We determine the biaxial strain in the (001) plane at which the minimum direct gap of CuInS2 (I-42d) reaches 1.21 eV, within 0.01 eV, using HSE06 calculations in the unnamed plane-wave code. Calculations are available only at 0, +1, +2 and +3 %.

We begin at 0 %, which gives 1.29 eV.

At the extreme setting the first result was too high, which leaves settings on one side only. The next run, at +1 %, gave 1.25 eV.

Drawing a straight line through the last two results gives about +2.0 % for the target. At +2 %, the nearest setting available, the result is 1.21 eV.

This result lies within the tolerance, which ends the search after three runs.